For K4NaCl5 (C2/m), I searched for the biaxial strain in the (001) plane that brings the in-plane stress to -0.84 GPa ± 0.08 GPa. All runs used SevenNet-l3i5+D3(BJ) in SevenNet 0.13.0. In this setup, runs are possible only at -2, -1, +1 and +2 %.

The first run, at -1 %, gave -0.39 GPa. The value so far is too high. Since more stretching needs more tensile stress, I moved to -2 %, which gave -0.81 GPa. The result lies within the tolerance of the target, so no further runs are needed.